For SiO2 (Pccn), the aim was to find the biaxial strain in the (100) plane at which the band gap came to 5.59 eV, to within 0.01 eV. This was done by calculations with PBEsol, using VASP. Only the settings -0.8, 0, +0.8 and +1.6 % were open to calculation.

At 0 %, the first calculation yielded 5.55 eV. The value was too low. Since one run alone did not indicate the direction, a second one followed at +1.6 %, giving 5.43 eV.

The last two runs, joined by a straight line, pointed to about −0.53 %. The next run was therefore made at −0.8 %, the nearest setting available, and gave 5.58 eV. It fell within the tolerance, so the search stopped at this point.

The entries in the table below follow the sequence in which the calculations were performed.

```
strain (%)  band gap (eV)
0                    5.55
1.6                  5.43
−0.8                 5.58
```